**The band gap of crystals that contain indium: looking for a match**

Which of 16 crystals that contain indium has a band gap of 0.6 eV, within 0.1 eV? We calculate the band gap with SCAN in VASP 6.6.1, one candidate at a time. The structures used here come from an earlier relaxation with PBEsol. The following table gives the known mean atomic mass for every candidate.

```
candidate    structure  mean atomic mass (u)
Ga2In2SbP3        Fmm2                 72.97
ScAlGaInSe6         R3                 73.03
ScAl2In3N6          Cm                 43.95
GaInSb2           P3m1                107.02
Ga2In2SbAs3         Pm                 89.45
Al2GaIn2As5         Pm                 72.79
ZnIn              C2/m                 90.10
YSc3AlInN6        Pmm2                 37.47
Li3InO2           Cmme                 27.94
ScInO3             R32                 41.55
In6Sn             C2/m                115.38
GaIn2P3           P3m1                 65.38
InBSb2             R3m                 92.29
In4Br2N3Cl          Cm                 69.66
In2SbAs          I-42d                106.58
AlIn5As6            Cm                 87.55
```

When choosing among crystals that contain indium, it helps that a higher mean atomic mass has mostly gone with a smaller band gap in earlier results for such crystals. We let this guide the search.

1. We begin with ZnIn, which gives 0.0 eV.
2. That is too low, so next we take a crystal with a lower mean atomic mass: Ga2In2SbP3, whose mean atomic mass is 72.97 u. It gives 0.6 eV.

This is the crystal that meets the target, found after two runs.